Searching crystals that contain aluminium for a wanted band gap

Among 12 crystals that contain aluminium, I'm looking for one whose band gap comes to 0.529 eV, within 0.030 eV. Method: PBE+D3 in GPAW 26.7.0, one candidate per run. From earlier calculations, the formation energy of each candidate is already known:

| candidate | structure | formation energy (eV/atom) |
|---|---|---|
| AlGaSbAs | P3m1 | -0.2283 |
| AlBPN | R3m | -0.7884 |
| SrAl3Ga | Cmme | -0.2957 |
| Al2SbP | P-4m2 | -0.3329 |
| AlIn2As3 | P3m1 | -0.3051 |
| AlGa2In2As3P2 | Cm | -0.3502 |
| MgAlHC | P4/mmm | 0.0607 |
| AlInO3 | R32 | -2.2422 |
| AlGa2InAs4 | Pm | -0.3493 |
| Al4SbAs3 | Amm2 | -0.3716 |
| AlGaIn2S6 | R3 | -0.7592 |
| Al2SbAs | P3m1 | -0.2778 |

The choice leans on earlier results for crystals that contain aluminium, where a higher formation energy has mostly meant a smaller band gap.

The first run is for Al4SbAs3: 0.791 eV.

That's too high, so next is a crystal with a higher formation energy: AlGaSbAs, at -0.2283 eV/atom. It gives 0.000 eV.

A straight line through the last two results puts the target at a formation energy of about -0.3241 eV/atom. Among the remaining candidates, Al2SbP comes nearest, at -0.3329 eV/atom. It gives 0.641 eV.

The result is above the target, so the next candidate should have a higher formation energy. Al2SbAs has -0.2778 eV/atom and comes out at 0.538 eV.

That is the one. Finished after four runs.